## Volume per atom of BaSrTi2O6 (R3m) as a function of biaxial strain in the (0001) plane

The aim is to find the biaxial strain in the (0001) plane at which the volume per atom of BaSrTi2O6 (R3m) reaches 12.48 Å³, within 0.02 Å³. This is determined by calculations with PBEsol in VASP. Calculations can be carried out only at the following settings: -0.75, 0, +0.75 and +1.5 %.

At 0 %, the first run yields 12.34 Å³. At this stage the result was too low. It is known that stretching a crystal usually gives it more volume. Accordingly, the search moved to +1.5 %, where the calculated value was 12.65 Å³. A straight line through the last two runs reaches the target at about +0.68 %. The nearest available setting, +0.75 %, gives 12.49 Å³. This satisfies the tolerance. In total the search comprised three runs.

The table below lists each run in the sequence in which it was performed.

```
strain (%),volume per atom (Å³)
0,12.34
1.5,12.65
0.75,12.49
```